### Matching a specified ionisation energy among films with (11-20) faces

Using VASP and HSE06, the ionisation energy is calculated for candidates from a set of 12 films with (11-20) faces, one at a time, until a value within 0.060 eV of 5.273 eV is found. The crystal structures were relaxed beforehand with PBE.

For each candidate, the band gap from earlier calculations is as follows.

```
candidate         crystal structure             film  band gap (eV)
ScCuS2(11-20)                  P3m1            3.8 Å           2.77
Li2Zn2AsP(11-20)                R3m            6.2 Å           1.36
ZnCdTe2(11-20)                 P3m1            4.5 Å           3.20
Al4C3(11-20)                   R-3m            6.7 Å           2.24
TlSbTe2(11-20)                 R-3m           11.2 Å           0.34
Al5As4P(11-20)                  R3m            6.0 Å           0.96
ZnHg2SeS2(11-20)               P3m1            6.2 Å           2.00
MgZnO2(11-20)                  R-3m            6.1 Å           2.51
LiGaSe2(11-20)                  R3m           16.2 Å           1.60
GaInSb2(11-20)                  R3m            9.1 Å           1.20
CuCl(11-20)                wurtzite            7.7 Å           3.12
Si3Sn(11-20)                    R3m  6.1 Å, H-capped           2.12
```

The choice is guided by earlier results for films with (11-20) faces: in these, the ionisation energy is mostly higher where the band gap is larger.

The first candidate is Li2Zn2AsP(11-20). Its ionisation energy is 4.638 eV. Below target. Selecting a larger band gap: Al4C3(11-20), band gap 2.24 eV, result 5.237 eV. This crystal is the one sought, and the search ends.